Films with (11-20) faces: finding a crystal by its electron affinity

The question: which of 14 films with (11-20) faces has an electron affinity of 4.101 eV, within 0.100 eV? The electron affinity is calculated with SCAN in VASP, for one candidate at a time. The geometries come from an earlier relaxation with PBEsol. Each candidate's band gap is already known from earlier work. Here they are.

| candidate | crystal structure | film | band gap (eV) |
|---|---|---|---|
| SnPbTeSe(11-20) | R3m | 8.8 Å | 0.910 |
| Ga5In3Sb2N10(11-20) | – | 8 Å, Sb at the surface | 1.577 |
| Cd5Se2S3(11-20) | R3m | 6.3 Å | 2.008 |
| GaInN2(11-20) | – | 8 Å, In at the surface | 1.006 |
| BeO(11-20) | wurtzite | 5.4 Å | 6.606 |
| Si5Ge(11-20) | P3m1 | 7.7 Å, H-capped | 1.474 |
| Mg2AsI(11-20) | P3m1 | 8.2 Å | 1.696 |
| GeTe(11-20) | R3m | 6.2 Å | 0.461 |
| B2PN(11-20) | P3m1 | 8.6 Å | 1.034 |
| BiP(11-20) | R3m | 10.2 Å | 0.372 |
| LaYS3(11-20) | P3m1 | 9.0 Å | 2.570 |
| Na4H2ICl(11-20) | – | 7 Å, I at the surface | 3.882 |
| Ga2CuAgO4(11-20) | P-6m2 | 4.5 Å | 0.584 |
| CsVBr3(11-20) | P6_3/mmc | 7.5 Å | 1.738 |

Among films with (11-20) faces, a larger band gap mostly goes with a smaller electron affinity. We use this to choose the next candidate. Ga5In3Sb2N10(11-20) comes first. Its electron affinity is 3.635 eV. A smaller band gap should bring the value up. So we try SnPbTeSe(11-20), at 0.910 eV. The result is 3.812 eV. The result is below the target. We move to GeTe(11-20), with a smaller band gap of 0.461 eV. Its result is 4.453 eV. Drawing a straight line through the last two results suggests a band gap of about 0.708 eV. Next is Ga2CuAgO4(11-20), which comes nearest with 0.584 eV. It returns 4.165 eV. The search ends here. This crystal is the one.